Which of 10 crystals of four elements has a volume per atom of 12.97 Å³, within 0.70 Å³? We calculate the volume per atom for one candidate at a time with MACE-MPA-0+D3(BJ) in MACE. The table below lists the known mean atomic mass of each candidate.

\begin{tabular}{lrr}
\hline
candidate & structure & mean atomic mass (u) \\
\hline
LaAlAg2O4 & C2/m & 56 \\
TiSnPb2O6 & I4mm & 68 \\
BaZr2PbO6 & Pmm2 & 62 \\
In2CdSe3S & P1 & 87 \\
Ba2SrTi3O9 & P-3m1 & 43 \\
In4TeSe2S & R3m & 97 \\
ZrHfSO3 & Pmm2 & 58 \\
Mg3ZnCd4Te8 & I-4m2 & 101 \\
NaLiCO3 & C2/m & 15 \\
Zr3Hf4TiS16 & P-3m1 & 65 \\
\hline
\end{tabular}

Within crystals of four elements, earlier results show the mean atomic masses and volumes per atom mostly rising together, with a higher mean atomic mass usually meaning a larger volume per atom. This is what guides our choice. We start with Zr3Hf4TiS16, which gives 21.52 Å³. The value is too high. Ba2SrTi3O9 has a lower mean atomic mass, namely 43 u, so it comes next, giving 12.59 Å³. Its value matches the target of 12.97 Å³ within the tolerance, so this is the crystal the search was meant to find.